### Which of the films that contain tin comes closest to the wanted work function

Among 12 films that contain tin, one is sought whose work function equals 3.775 eV to within 0.050 eV. Candidates are calculated one by one with LDA in GPAW.

The table lists the mean nearest-neighbour distance of each candidate, taken from earlier calculations.

```
candidate        crystal structure                               film  mean nearest-neighbour distance (Å)
CaSn(010)                     Cmcm                             11.3 Å                               3.0414
Si2Ge2SnC(100)                Imm2                              7.5 Å                               2.0650
RhSn(001)                    P2_13                              7.6 Å                               2.6111
MnGaSn(100)                 P4/nmm                             10.1 Å                               2.5094
Cu3Sn(0001)               P6_3/mmc                              6.3 Å                               2.5828
AgAu2Sn(11-20)               P-6m2                              6.2 Å                               2.7025
Ge2Sn2Cl(0001)                   –  14 Å, H-capped, Cl at the surface                               2.4326
AuSn2(001)                  I4/mmm                             12.9 Å                               2.9466
LiMg2Sn(010)                    Cm                              8.3 Å                               2.8666
Na2AlSi2Sn(100)                  –             8 Å, Sn at the surface                               2.6879
Tl3SnPb2(11-20)                  –            10 Å, Sn at the surface                               3.2197
SrAg2Sn2(100)               I4/mmm                              9.2 Å                               2.8260
```

Previous results for films that contain tin relate the two properties. Those with a larger mean nearest-neighbour distance mostly have a smaller work function, and this directs the choice.

The first candidate is Na2AlSi2Sn(100). Its work function comes out as 3.832 eV. Since the value is too high, the search moves to a larger mean nearest-neighbour distance. AgAu2Sn(11-20), with 2.7025 Å, gives 4.735 eV. The rule of thumb fails for AgAu2Sn(11-20), whose result moved away from the target. The mean nearest-neighbour distance is therefore only a partial guide, and the search continues. A value above the target calls for a larger mean nearest-neighbour distance. The choice is CaSn(010), whose mean nearest-neighbour distance is 3.0414 Å, and its result is 2.740 eV. Joining the last two results by a straight line gives a mean nearest-neighbour distance of about 2.8656 Å for the target. LiMg2Sn(010), whose mean nearest-neighbour distance is 2.8666 Å, is the nearest remaining choice and gives 3.763 eV. This crystal fulfils the condition. The search ends after four runs.